# Finding the strain along [110] under uniaxial stress that gives YAgTe2 (P-42_1m) a chosen maximum zone-centre phonon frequency without LO shift

We look for the strain along [110] under uniaxial stress that gives YAgTe2 (P-42_1m) a maximum zone-centre phonon frequency without LO shift of 183.70 cm⁻¹, within 0.70 cm⁻¹, using PBEsol calculations in VASP 6.6.1. The available runs cover -2, -1, 0, +1 and +2 % and nothing in between.

The search opens at 0 %, where the result is 176.99 cm⁻¹. This falls short of the target, but with only one result the direction is unclear. A second run at -2 % gives 190.03 cm⁻¹.

Treating the change between the last two runs as linear, we expect the target near -1.0 %. The run at -1 %, the nearest available, gives 183.65 cm⁻¹. This result falls inside the tolerance, and the search stops here.